Among 12 films that contain sodium, the one with an ionisation energy of 7.21 eV, within 0.20 eV, is sought. The ionisation energy is calculated with PBE in the unnamed plane-wave code for one candidate at a time.

For each candidate, the band gap obtained in earlier calculations is shown below.

```
candidate          crystal structure                    film  band gap (eV)
NaCuO2(010)                     C2/m                   6.9 Å          0.436
NaGe2N3(110)                  Cmc2_1                  10.1 Å          1.882
NaNbO3(10-11)                    R-3                   8.9 Å          3.819
Na3BiO4(100)                   I-42m                  13.1 Å          0.722
KNaY2F8(11-20)                     –  8 Å, Na at the surface          6.426
NaHClF(11-20)                    R3m                   8.1 Å          4.931
NaSnP(11-20)                  P6_3mc                   7.9 Å          0.958
NaLaO2(110)                 I4_1/amd                   5.1 Å          1.134
NaLaSeO(11-20)                   R3m                  10.0 Å          1.792
Na3ScCl6(010)                 P2_1/c                  14.4 Å          3.399
Na5La3Dy2O10(110)                  –  8 Å, Dy at the surface          0.415
Na4MgTe2Cl2(100)              I4/mmm                  11.8 Å          1.418
```

Earlier results for films that contain sodium show that those with a larger band gap mostly have a higher ionisation energy. This is used to guide the choice of candidates.

The calculation of NaGe2N3(110) is carried out first and gives 4.67 eV.

The last result falls short of the target. A candidate with a larger band gap is therefore calculated: NaHClF(11-20) (4.931 eV), which yields 7.23 eV.

The target is thereby met within the tolerance, and this crystal is taken as the one looked for.